### The biaxial strain in the (0001) plane that gives ZnSe (wurtzite) a chosen density

For ZnSe (wurtzite), the density depends on biaxial strain in the (0001) plane. The aim is a value of 5.305 g/cm³, within 0.020 g/cm³. The calculations are done with PBE in VASP 6.6.1. The settings at which a calculation may be performed are restricted to -3, -1.5, 0, +1.5 and +3 %.

A first calculation at 0 % gives 5.073 g/cm³. So far the result was too low. It is known that stretching a crystal usually lowers its density. That pointed to −3 % as the next setting. The run gave 5.301 g/cm³. The target is met within the tolerance. That ends the search after two runs.